The task is to find out at which strain along [100] under uniaxial stress the uniaxial stress of HfTi3Si2Ge2 (Pm) equals -5.315 GPa, within 0.500 GPa, using calculations with PET-OMAD-S in UPET. One practical point before we go on: calculations can be done only at -2, -1, +1 and +2 %.

We start at +1 % and get 2.361 GPa.

The value so far is too high. Since more stretching needs more tensile stress, the next run uses -2 %, and it gives -5.011 GPa.

Good, that lies within the tolerance of the target value. The search ends here.